Goal: a Fermi velocity of 7.590 ×10⁵ m/s, within 0.100 ×10⁵ m/s, among 11 crystals of space group P4/mmm that contain carbon. Candidates are run singly with LDA in SIESTA 5.4.2. Candidates and their mean atomic mass, known beforehand:

| candidate | mean atomic mass (u) |
|---|---|
| ZrNbC2 | 52.0 |
| NbAlC2 | 36.0 |
| TiVC2 | 30.7 |
| V2CN | 32.0 |
| ZrTiC2 | 40.8 |
| HfTaC2 | 95.9 |
| TiMoCN | 42.5 |
| ZrWC2 | 74.8 |
| TaNbC2 | 74.5 |
| Zr2PC | 56.4 |
| ZrTaC2 | 74.0 |

Among crystals of space group P4/mmm that contain carbon, a higher mean atomic mass has mostly gone with a higher Fermi velocity in earlier results. The search uses this to choose candidates.

Starting with ZrTiC2, the calculated Fermi velocity is 4.996 ×10⁵ m/s. To raise the value, ZrWC2 (mean atomic mass 74.8 u, so higher) is tried: 7.550 ×10⁵ m/s. That meets the target within the tolerance. This crystal is the one sought, and the search ends here.